At which biaxial strain in the (001) plane the Fermi velocity of Hf2CN (P4/mmm) reaches 8.962 ×10⁵ m/s, within 0.005 ×10⁵ m/s, is determined below by a series of PBE calculations in GPAW 26.7.0. The available runs are restricted to the settings -2.4, -1.6, -0.8 and 0 %.

The first run, at 0 %, gives 8.925 ×10⁵ m/s. Because the initial run was made at the extreme setting and its value was too low, the search could continue in one direction only. At -1.6 % the value is 8.998 ×10⁵ m/s.

A linear estimate from the last two runs places the target near -0.81 %. The closest setting available, -0.8 %, yields 8.964 ×10⁵ m/s. The value is within the tolerance of the target, so the search stops here, after three runs in total.